At which share of V replaced by Ti does the lattice parameter c of VWN2 (Imm2) come to 4.9698 Å, within 0.0050 Å? Calculations with PBE, run in Quantum ESPRESSO, are used to settle this. The available settings are 0, 33.3, 66.7 and 100 %, and runs at any other setting are not possible.

The initial run is made at 33.3 % and returns 4.9095 Å. This is too low, and a single run does not show which way the setting should move, so a second run follows at 100 %. It gives 4.9701 Å. With this, the target of 4.9698 Å is met within the tolerance, and no further runs are needed. An interpolation between the calculated points places the exact value of 4.9698 Å at about 99.7 %.